This section describes a search over 10 crystals that contain magnesium. The target is a shear modulus of 117.48 GPa, with a tolerance of 2.00 GPa, and each shear modulus is computed with MACE-MPA-0 in MACE, one candidate at a time.

Earlier calculations provide the formation energy of every candidate, as summarized in the following table.

| candidate | structure | formation energy (eV/atom) |
|---|---|---|
| Ba2Mg | I4/mcm | 0.011 |
| MgCdSe2O8 | C2/m | -1.309 |
| MgZn3Si4O12 | C2 | -2.540 |
| MgSiO3 | R-3 | -2.858 |
| MgHf4Al6Au | C2/m | -0.407 |
| MgAl4PbO8 | F-43m | -2.662 |
| MgZn4CdO6 | R3 | -1.689 |
| Sr2MgNb2PbO9 | P-3m1 | -2.742 |
| MgRh2O4 | spinel | -1.396 |
| Ba2Li2Mg2O5 | P-3m1 | -2.257 |

In crystals that contain magnesium, as earlier results show, the shear modulus mostly decreases as the formation energy becomes higher. This served as our guide in the search.

For MgZn4CdO6, the first candidate, the calculated shear modulus is 33.74 GPa. Too low, so we move to a lower formation energy. The candidate Sr2MgNb2PbO9 has -2.742 eV/atom and gives 69.11 GPa. Since the value is too low, the next choice is MgSiO3, with a lower formation energy of -2.858 eV/atom. Its result is 116.64 GPa. This crystal is the one the search was after. Finding it took three runs in total.